This part of the data set asks at which biaxial strain in its plane the effective electron mass of Mo2TeS3 (single layer) reaches 0.86 mₑ, within 0.02 mₑ. The answer comes from calculations with r2SCAN in GPAW. The settings covered by the runs are -1.5, 0, +1.5 and +3 %. No other settings can be checked with this data.

At 0 %, the first calculation gives 0.49 mₑ.

That is too low, but one result alone does not tell which way to move. So the next run is at +1.5 %, which gives 0.44 mₑ.

The direction was wrong, so the next setting is -1.5 %, on the opposite side. The result is 0.87 mₑ.

This meets the target of 0.86 mₑ within the tolerance. The search took three runs in total.

The runs described above are summarised in the table below, in the order in which they were performed.

```
strain (%)	electron mass (mₑ)
0	0.49
1.5	0.44
-1.5	0.87
```